Candidates for a given Fermi velocity from crystals of space group R-3m that contain oxygen

The question is which of 11 crystals of space group R-3m that contain oxygen has a Fermi velocity of 4.46 ×10⁵ m/s, within 0.20 ×10⁵ m/s. The Fermi velocity is calculated one candidate at a time with r2SCAN in VASP. Structural relaxation was done separately, using PBEsol. For every candidate, the mean atomic mass is known in advance. It is listed below.

```
candidate  mean atomic mass (u)
LiMoO2                       34
MgCuO2                       30
MgFeO2                       28
TiSnO2                       50
PtGeO2                       75
MgPdO2                       41
Cu2SeO                       56
Mn2SeO                       51
NaNiO2                       28
InHgO2                       87
LiWO2                        56
```

Earlier results indicate a rule for crystals of space group R-3m that contain oxygen. Those with a higher mean atomic mass mostly show a higher Fermi velocity. The search relies on this rule.

First, MgCuO2 is calculated. The result is 1.26 ×10⁵ m/s. Too low, so we move to a higher mean atomic mass. The candidate is Cu2SeO, at 56 u. The calculation yields 5.40 ×10⁵ m/s. A straight line through the last two results puts the target at a mean atomic mass of about 50 u. Of the crystals left, TiSnO2 comes nearest with 50 u, and it gives 4.47 ×10⁵ m/s. This matches the target of 4.46 ×10⁵ m/s within the tolerance. It is the crystal that was sought.